**Searching among crystals of space group P-3m1 for a chosen Young's modulus**

To find which of 10 crystals of space group P-3m1 reaches a Young's modulus of 35.0 GPa within 2.0 GPa, candidates are calculated in turn with vdW-DF-C09 in SIESTA.

The volume per atom of each candidate is already known from earlier calculations and is listed in the table below.

| candidate | volume per atom (Å³) |
|---|---|
| CdH2O2 | 9.5 |
| In2O3 | 12.5 |
| NiH2O2 | 7.2 |
| ZrSnTe4 | 30.7 |
| Mg3P2 | 19.7 |
| PtSeS | 18.9 |
| NbSn3S8 | 21.9 |
| Ag2PbS2 | 21.5 |
| ZrSnSe4 | 25.4 |
| ZnNiBi2 | 21.5 |

Previous work on crystals of space group P-3m1 indicates that a larger volume per atom usually accompanies a lower Young's modulus. This relation helps decide which candidate to try next.

The first calculation, for ZrSnSe4, yields a Young's modulus of 62.9 GPa.

To bring the value down toward the target, we move to a larger volume per atom with ZrSnTe4, whose volume per atom is 30.7 Å³. Its result is 34.2 GPa.

That value is close enough to the target of 35.0 GPa, so this crystal is the one sought.